We are looking for a crystal among 11 crystals of space group F-43m whose bulk modulus is 81 GPa to within 6 GPa. The bulk modulus is calculated for one candidate after another, using PBE in Quantum ESPRESSO 7.5.

For each candidate, the volume per atom is known from previous calculations. These values are collected here.

```
candidate  volume per atom (Å³)
CsRbSnBr6                 38.23
SiPbO4                    24.81
ZrSiO4                    23.75
ZnAl4CdO8                 10.37
KAgSiF6                   16.34
Cd4SiSnO8                 13.29
Be5Pd                      8.93
TiSiO4                    20.93
SnSiO4                    22.80
Be5Pt                      8.87
CsRbHfCl6                 32.87
```

Earlier results for crystals of space group F-43m show that those with a larger volume per atom mostly have a lower bulk modulus. We used this to guide our choice of candidates. The calculation for SnSiO4, the first candidate, gives 104 GPa. The result is above the target. Following the rule of thumb, we turn to a larger volume per atom and try ZrSiO4 (23.75 Å³), which gives 103 GPa. That is too high. The next candidate should have a larger volume per atom, so we choose SiPbO4, with 24.81 Å³, and obtain 82 GPa. This crystal is therefore the one we set out to find, with 81 GPa as the target, and no further candidates needed checking.